A crystal with a Debye temperature of 194 K, within 10 K, was sought among 12 crystals of three elements. The Debye temperature was calculated for one candidate after another with MACE-MPA-0 in MACE. Earlier calculations have already provided the mean nearest-neighbour distance of every candidate. These values are listed here:

```
candidate  structure  mean nearest-neighbour distance (Å)
Pb3SeS2        P-3m1                               3.0326
Ni2CuIr         Pmmm                               2.5757
InCuAu2         Pmmm                               2.9012
AlBP2          P-4m2                               2.1111
CdTeO4        Pmn2_1                               1.9152
Hg2SeS            Cm                               2.6323
Zn4CuO5          R3m                               1.9941
Mn2TeSe       P4/mmm                               2.8046
Co4Ni3Cu       P-4m2                               2.4860
Al2In3As5       Imm2                               2.5402
Si2GeSn        P-4m2                               2.4834
GaIn3Sb4        Pmm2                               2.7761
```

Earlier results for crystals of three elements show that those with a larger mean nearest-neighbour distance mostly have a lower Debye temperature, and this was used to guide the choice of candidates. The search was started with Mn2TeSe, which gave 254 K. The result exceeded the target, and Pb3SeS2, whose mean nearest-neighbour distance was 3.0326 Å, was chosen for its larger mean nearest-neighbour distance. It gave 194 K. With this value the target of 194 K is reached within the tolerance, and this crystal was taken as the answer after two runs.